## Choice of the share of Ag replaced by Cu for a given density of BaAg2O2 (I4_1/amd)

Calculations with SevenNet-0 in SevenNet are used to find at which share of Ag replaced by Cu the density of BaAg2O2 (I4_1/amd) comes to 6.6 g/cm³, within 0.1 g/cm³. Runs are possible only at 0, 25, 50, 75 and 100 %.

At 75 %, the first run gives 6.0 g/cm³. This is too low. One run does not show which way to go, so a second run is made at 25 %. It gives 6.3 g/cm³. The last step went the right way but not far enough. The next run is at 0 %. It gives 6.6 g/cm³. The result meets the target of 6.6 g/cm³ within the tolerance. The search ends after three runs.